Looking through crystals that contain cadmium for a set value of mean nearest-neighbour distance

The question: which of 10 crystals that contain cadmium has a mean nearest-neighbour distance of 2.093 Å, within 0.030 Å? We calculate the mean nearest-neighbour distance with r2SCAN in VASP, one candidate at a time. Here are the candidates with their known mean atomic mass:

| candidate | structure | mean atomic mass (u) |
|---|---|---|
| CdGeTeS | R3m | 86.17 |
| CdHg4S5 | Imm2 | 107.51 |
| MgCd5Te6 | C2/m | 112.66 |
| Be3Cd3SeS5 | P3m1 | 50.29 |
| MgCd5SeS5 | Cm | 68.80 |
| Mg2Cd3TeS4 | I-4m2 | 64.17 |
| In8CdHgSb8Se2 | Cm | 118.18 |
| Al2CdS4 | spinel | 42.09 |
| ZnCdCu4Sn2S8 | C2 | 57.87 |
| ZnCdGe2O6 | R3 | 41.90 |

Earlier results give a guide for crystals that contain cadmium: when the mean atomic mass is higher, the mean nearest-neighbour distance is mostly larger as well.

First up is CdGeTeS, with a mean nearest-neighbour distance of 2.688 Å.

Too high, so we move to a lower mean atomic mass and try Al2CdS4 (42.09 u), which gives 2.442 Å.

Since the result is above the target, we pick ZnCdGe2O6, with a lower mean atomic mass of 41.90 u. Result: 1.927 Å.

Let's close this search. Our rule and the runs so far tell us the right crystal should sit between 41.90 u and 42.09 u in mean atomic mass. There is no remaining candidate in that interval. Of everything we computed, ZnCdGe2O6 came closest, with 1.927 Å.